Task: find the strain along [100] under uniaxial stress at which the density of states near the Fermi level of Sc3CoBC3 (Cm) reaches 0.441 states/eV per atom, within 0.004 states/eV per atom. We answer this with PBE calculations in VASP. The available settings are -1.5, -0.75, 0, +0.75 and +1.5 %. No other values can be used.

First we calculate at 0 %. This gives 0.459 states/eV per atom. This is too high. One run does not show which way to go. So we make a second run at -0.75 %. It gives 0.481 states/eV per atom.

A straight line through the last two points crosses the target near +0.61 %. The closest setting we can run is +0.75 %. It gives 0.439 states/eV per atom. This lies within the tolerance. The search took three runs.